Tuning the density of SiSn7 (P3m1) by biaxial strain in the (10-10) plane

The goal is a density of 5.31 g/cm³ for SiSn7 (P3m1), within 0.01 g/cm³. The setting varied is the biaxial strain in the (10-10) plane. Calculations use r2SCAN+D3(BJ)-ATM in the unnamed plane-wave code. Calculations are restricted to the settings -0.75, 0, +0.75 and +1.5 %.

At 0 %, the first run gives 5.42 g/cm³. The current value is too high. It is known that stretching a crystal usually lowers its density. The search therefore moves to +1.5 %, which gives 5.31 g/cm³. The run at +1.5 % gives 5.31 g/cm³. This meets the target of 5.31 g/cm³. The search took two runs.